For ScTlS2 (P6_3/mmc), an electron affinity of 3.051 eV is wanted, within 0.010 eV. The thickness of a film with (11-20) faces that gives it is found from r2SCAN calculations in the unnamed code. Calculations can be carried out at 3.7, 5.6, 7.5 and 9.3 Å, and at no other settings.

The search is started at 7.5 Å. The result is 2.889 eV.

This is too low. From one run, the direction is not known. So a second run is made at 9.3 Å. It gives 2.846 eV.

The direction was wrong. A run on the other side, at 3.7 Å, gives 3.082 eV.

Between 3.7 Å and 7.5 Å, the target is crossed. Next, 5.6 Å is chosen. The result is 3.055 eV.

The tolerance is met, so no further runs are needed.

The table below lists each run from the text above. The order is that in which the runs were made.

| thickness (Å) | electron affinity (eV) |
|---|---|
| 7.5 | 2.889 |
| 9.3 | 2.846 |
| 3.7 | 3.082 |
| 5.6 | 3.055 |